At which biaxial strain in the (0001) plane does the in-plane stress of AlInSbP (R3m) reach 2.36 GPa, within 0.20 GPa? We answer this with calculations using PBEsol in VASP 6.6.1. One practical point before we go on: calculations can be done only at -2.4, -1.2, +1.2 and +2.4 %.

The first run, at -2.4 %, gives -2.49 GPa. Our result is too low, so we need to move the setting. We know that more stretching needs more tensile stress. That points us to +1.2 %, which gives 1.27 GPa. If we draw a straight line through the last two results, it hits the target at about +2.2 %. We run the nearest available setting, +2.4 %, and get 2.46 GPa. This falls within the tolerance, so the search is finished.